### Finding the share of In replaced by Al that gives In4Sb2AsP (Pm) a chosen lattice parameter c

For In4Sb2AsP (Pm), we search for the share of In replaced by Al that brings the lattice parameter c to 7.220 Å, accepting any result within 0.020 Å. All runs use PBEsol in VASP 6.6.1. Runs are available at 0, 37.5, 62.5, 87.5 and 100 % and at no other settings.

The first run, at 62.5 %, gives 7.339 Å. The result is higher than wanted. Which way to move is not yet known from one run, so the next calculation is at 37.5 %. It gives 7.464 Å. Drawing a straight line through the last two points puts the target near 86 %. We run the closest available setting, 87.5 %, and obtain 7.223 Å. The run at 87.5 % gives 7.223 Å, which meets the target of 7.220 Å. The search took three runs.